Which of 13 crystals of three elements had a volume per atom of 10.4 Å³, within 0.6 Å³? To find out, we calculated the volume per atom of one candidate at a time, using PET-OMat-S in UPET.

We already had the mean atomic mass of all candidates, as shown in the table below.

```
candidate	structure	mean atomic mass (u)
TaMnN2	P-6m2	66
TiNbGe2	Cmmm	72
CdSnSb2	Pmn2_1	119
GeSn2C	Cm	81
Li7Ag2N3	R-3m	26
Mn2Ni9Pt	P4/mmm	69
Si5GeSn2	P3m1	56
VMnN	I4_1md	40
Li6ZnAg	R-3m	27
Zn2SnO3	Immm	50
Cu3Pd3Sn2	R3m	93
Zr3Ag3Au2	Pmm2	124
ScHfNi4	F-43m	76
```

Among crystals of three elements, a higher mean atomic mass had mostly gone together with a larger volume per atom in earlier results. This pattern helped us decide which candidate to try.

The first candidate was Zn2SnO3, and its volume per atom came out as 12.5 Å³.

We were above the target. Following the rule of thumb, we tried VMnN, whose mean atomic mass of 40 u is lower. The result was 10.6 Å³.

This crystal met the target of 10.4 Å³ within the tolerance, so we stopped.